Calculations with CHGNet 0.3.0, run in the chgnet package, are used here to find the strain along [1-100] under uniaxial stress that brings the volume per atom of ZrWMo4N6 (P3m1) to 10.619 Å³ within 0.008 Å³. Here the choice is restricted: a run can be set up at -3, -1.5, 0, +1.5 and +3 %, but nowhere else.

A first calculation is made at 0 %. It returns 10.560 Å³.
The result so far is too low, and physics points the way: stretching a crystal usually gives it more volume. Moving accordingly to +1.5 % gives 10.614 Å³.
That is within the tolerance, so the search ends after two runs.